Runs with LDA in SIESTA determine at which biaxial strain in the (0001) plane the density of NaInO2 (R-3m) equals 5.77 g/cm³, within 0.01 g/cm³. We can run calculations only at 0, +1.2, +2.4 and +3.6 %.

The search begins at +2.4 %, with a result of 5.68 g/cm³. The value so far is too low. Since stretching a crystal usually lowers its density, the search moves to +1.2 %, which gives 5.77 g/cm³. This value falls within the tolerance, and the search concludes.